### Finding the biaxial strain in the (001) plane that gives SnSiO4 (Cmmm) a target minimum optical phonon frequency

I look for the biaxial strain in the (001) plane at which the minimum optical phonon frequency of SnSiO4 (Cmmm) comes to 145.04 cm⁻¹, within 0.40 cm⁻¹, using PET-MAD-S 1.6 in UPET 0.3.1. The available settings are -1.5, -1, -0.5 and 0 %, and I have no runs between them.

The run at 0 % comes first and gives 153.39 cm⁻¹. At the extreme setting used first, the computed value is too high. The remaining settings lie on a single side, and -0.5 % is taken next. It gives 151.10 cm⁻¹.

A linear estimate gives about -1.82 %. The nearest setting to that is -1.5 %, where the result is 145.20 cm⁻¹. This falls within the tolerance, so I ended the search.

All runs mentioned so far are summarized below, in the order they were done.

```json
[
  {"strain (%)": 0, "min. optical phonon at Γ (cm⁻¹)": 153.39},
  {"strain (%)": -0.5, "min. optical phonon at Γ (cm⁻¹)": 151.10},
  {"strain (%)": -1.5, "min. optical phonon at Γ (cm⁻¹)": 145.20}
]
```